Tuning the volume per atom of Ga2AsP (Cm) through the biaxial strain in the (001) plane

The biaxial strain in the (001) plane is varied until the volume per atom of Ga2AsP (Cm) lies within 0.080 Å³ of 21.490 Å³. The volume per atom is obtained with PET-OMAD-S in UPET. Only the settings 0, +1.5, +3 and +4.5 % are available for calculation.

A first calculation at 0 % gives 21.350 Å³.
The last result was too low. The relevant physical fact is that stretching a crystal usually gives it more volume. Accordingly, +3 % was chosen next. This run gave 22.122 Å³.
Between 0 % and +3 % the value crosses the target. At +1.5 %, within that range, the result is 21.738 Å³.
Between 0 % and +1.5 % there is no further setting to try. The results for these two settings enclose the target of 21.490 Å³. Neither is close enough to it. The best available choice is 0 %, which gives 21.350 Å³. A linear estimate puts the target at about +0.5 %.